We want to know the strain along [110] under uniaxial stress for which the uniaxial stress of CaO (rock salt) comes to 1.53 GPa within 0.30 GPa. Calculations with rigid-ion Morse, carried out in LAMMPS 22 Jul 2025, will tell us. The set of possible settings is fixed: runs can be made at -2.4, -1.2, +1.2 and +2.4 %, but not at any other value.

Our first run is at +2.4 %, and it comes out at 3.28 GPa.

Our current result is too high, and we know that more stretching needs more tensile stress. This tells us which side of the range to search, and the next run, with +1.2 %, gives 1.65 GPa.

This meets the target of 1.53 GPa within the tolerance, and the search is complete.